**Screening of crystals of space group R3 for a target longitudinal speed of sound**

Among 11 crystals of space group R3, a crystal with a longitudinal speed of sound of 5.49 km/s (tolerance 0.20 km/s) was sought. Each candidate was calculated in turn with MACE-MPA-0 in MACE 0.3.16. The mean nearest-neighbour distance of each candidate was already known from earlier calculations and is listed below.

| candidate | mean nearest-neighbour distance (Å) |
|---|---|
| LuScAlInO6 | 2.01 |
| TaWMoN3 | 2.19 |
| SrHfFe2O6 | 2.05 |
| CsLiBi2O6 | 2.21 |
| ZnCd5Se4S2 | 2.54 |
| Al3In3WO12 | 1.94 |
| Si5Ge2SnC4 | 2.02 |
| Gd2AlGaO6 | 2.02 |
| Ni2PtTeO6 | 2.07 |
| Sc2AlGaO6 | 1.95 |
| Sc2AlInO6 | 2.00 |

Earlier results for crystals of space group R3 showed that those with a larger mean nearest-neighbour distance mostly had a lower longitudinal speed of sound. This trend was used to choose the next candidate.

1. The first candidate was Gd2AlGaO6, with a longitudinal speed of sound of 5.83 km/s.
2. Since the value exceeded the target, SrHfFe2O6 was chosen for its larger mean nearest-neighbour distance of 2.05 Å. The result was 5.76 km/s.
3. With the result too high, the search moved to a larger mean nearest-neighbour distance: Ni2PtTeO6 (2.07 Å), which gave 5.41 km/s.

This crystal satisfied the criterion, and the search was closed.